For La2TeS2 (I4/mmm), which pressure gives a minimum direct gap of 0.895 eV, within 0.020 eV? We answer this with calculations in SIESTA 5.4.2, using PBE+D3. The choice of settings is limited to 0, 2, 4 and 6 GPa, and no further values can be calculated.

At 0 GPa, the starting point, the result is 1.133 eV. With the first setting already at the limit of the range and its result too high, every remaining candidate lies on one side. Next in line is 2 GPa, with a result of 1.001 eV.

Drawing a straight line through the last two results, we expect the target at about 3.6 GPa. The nearest setting we can use is 4 GPa. It gives 0.883 eV. The value lies inside the tolerance, so the search finishes with three runs.